Goal: find the pressure at which the mean nearest-neighbour distance of HfTaNb2N4 (P2/m) is 2.1581 Å, give or take 0.0009 Å. The calculations are done with LDA in Quantum ESPRESSO. Only a fixed set of settings is available for runs, namely 0, 2.5, 5 and 10 GPa.

We start at 0 GPa and get 2.1765 Å. We know that pressure usually brings the atoms closer together. With the current value too high, that points toward 2.5 GPa, which comes out at 2.1715 Å. The last two runs, joined by a straight line, point to about 9.2 GPa. So we take 10 GPa, the closest available setting, which gives 2.1579 Å. With that, the result is inside the tolerance and no further runs are needed.